### Search over biaxial strain in the (110) plane for a target maximum zone-centre phonon frequency without LO shift in GaN (zinc blende)

For GaN (zinc blende), the goal is a maximum zone-centre phonon frequency without LO shift of 554 cm⁻¹ within 3 cm⁻¹, and the biaxial strain in the (110) plane that gives it is sought through PBEsol calculations in VASP. Runs are possible at -2.4, -1.2, 0, +1.2 and +2.4 % only, so the answer has to be one of these settings.

With the setting at +2.4 %, the first result is 517 cm⁻¹.

A value below the target came from the very first run, which used an extreme setting. Only the settings on the opposite side are left, and +1.2 % is tried next, giving 526 cm⁻¹.

The last two runs, joined by a straight line, point to about −2.5 %. The run is made at −2.4 %, the nearest available setting, with a result of 570 cm⁻¹.

A straight line through the last two runs reaches the target at about −1.1 %. The nearest available setting is −1.2 %, which gives 553 cm⁻¹.

This is within the tolerance, and the search ends after four runs.